The question is this. At which share of W replaced by Ta does the longitudinal speed of sound of W (bcc) reach 4.76 km/s, within 0.04 km/s? Calculations with PET-OMAD-S in UPET 0.3.1 will answer it. Runs are possible at 0, 12.5, 50, 87.5 and 100 %, and at no other setting.

The first setting is 0 %. It gives 4.83 km/s. The value from the first run is too high. That run used the outermost setting, so nothing lies further in that direction. We therefore turn to 50 %, and obtain 4.12 km/s. The target lies between the results at 0 % and 50 %. The next run is therefore at 12.5 %, between the two. It gives 4.73 km/s. The target of 4.76 km/s is thus met. The search required three runs. If we interpolate between the runs, exactly 4.76 km/s corresponds to about 8.8 %.